Here we look for a crystal with a minimum direct gap of 5.493 eV, within 0.100 eV, among 13 sheets that contain chlorine. One candidate at a time is calculated with LDA using CP2K 2026.2.

Before we start, let's look at the mean nearest-neighbour distance of each candidate, as found in earlier calculations.

| candidate | form | mean nearest-neighbour distance (Å) |
|---|---|---|
| AsTeCl | single layer | 2.70 |
| ZrNCl | 2 layers | 2.31 |
| ZnCdBr2Cl2 | 2 layers | 2.52 |
| ScAlCl6 | single layer | 2.33 |
| AlClO | single layer | 1.99 |
| AlCl3 | single layer | 2.30 |
| YTeCl | single layer | 2.83 |
| MgZnCl4 | single layer | 2.44 |
| MgCl2 | 2 layers | 2.50 |
| Mg2ZnCl6 | single layer | 2.45 |
| ScTeCl | single layer | 2.68 |
| BiTeCl | single layer | 2.93 |
| ZnHgCl4 | single layer | 2.47 |

What do earlier results for sheets that contain chlorine tell us? Mostly, a larger mean nearest-neighbour distance goes together with a smaller minimum direct gap, and we will let this guide the choice. We begin with Mg2ZnCl6. Its calculated minimum direct gap is 5.233 eV. Because the result is too low, we choose MgZnCl4, whose mean nearest-neighbour distance of 2.44 Å is smaller. Its result is 4.776 eV. This time the rule of thumb did not hold: MgZnCl4 took us further from the target. Clearly the mean nearest-neighbour distance is not the only factor, so we go on. Because the result is too low, we choose ScAlCl6, whose mean nearest-neighbour distance of 2.33 Å is smaller. Its result is 3.796 eV. Contrary to expectation, ScAlCl6 moved the result away from the target. The mean nearest-neighbour distance alone does not decide the outcome, and the search goes on. Because the result is too low, we choose AlClO, whose mean nearest-neighbour distance of 1.99 Å is smaller. Its result is 6.436 eV. Because the result is too high, we choose AlCl3, whose mean nearest-neighbour distance of 2.30 Å is larger. Its result is 5.542 eV. The result for AlCl3 is 5.542 eV, close enough to 5.493 eV, so the search ends after five runs.